## In search of the right strain along [001] under uniaxial stress: the volume per atom of BP (zinc blende)

The aim here is to find the strain along [001] under uniaxial stress at which BP (zinc blende) attains a volume per atom of 11.380 Å³, to within 0.009 Å³. The answer comes from calculations with SCAN0, run in VASP. Within this study, a crystal can be computed at -2.4, -1.6, -0.8 and 0 % only.

The search begins at 0 %, where the result is 11.435 Å³. It is well established that stretching a crystal usually gives it more volume. As the current result was too high, the setting -1.6 % was the sensible next choice, and it returned 11.314 Å³. The two latest results, joined by a straight line, suggest about -0.73 %. At -0.8 %, the closest available value, the calculation gives 11.375 Å³. This meets the target within the tolerance, and three runs were needed in all.